## Searching crystals that contain selenium for a target density

This search asks which of 16 crystals that contain selenium has a density of 5.917 g/cm³, within 0.080 g/cm³. We calculate the density with PBE in the unnamed code, one candidate at a time. We already know the mean atomic mass of every candidate, as the following table shows.

| candidate | structure | mean atomic mass (u) |
|---|---|---|
| Zn5BeSe6 | P31m | 67.5 |
| Cd4Se3S | I-42m | 89.8 |
| Zn3BeSe4 | P3m1 | 65.1 |
| Be3Se4 | P6_3/m | 49.0 |
| Ti3Se | C2/m | 55.6 |
| Hf3SnSe8 | P2/m | 107.2 |
| CdSe | wurtzite | 95.7 |
| Ge2Sb3Se | P4/mmm | 98.3 |
| CdSe | I-43m | 95.7 |
| ZnCd2SeS2 | I-4m2 | 72.2 |
| Zn3BeSe4 | P-43m | 65.1 |
| Be4TeSe3 | P-43m | 50.1 |
| MgBe2SeS2 | P-6m2 | 30.9 |
| Be2Se | Pnnm | 32.3 |
| Be2Se | P6_3/mmc | 32.3 |
| Zn3BeSe4 | Pmn2_1 | 65.1 |

For crystals that contain selenium, earlier results link a higher mean atomic mass to a higher density in most cases, and the choice of the next candidate follows this trend.

We start with Be2Se (Pnnm), whose density comes out as 3.389 g/cm³. That is too low, so the next candidate has a higher mean atomic mass: Ge2Sb3Se, at 98.3 u. It gives 5.279 g/cm³. Since the value is too low, we move to a higher mean atomic mass and calculate Hf3SnSe8 (107.2 u), which yields 5.942 g/cm³. This is the crystal the search looks for, so the search stops.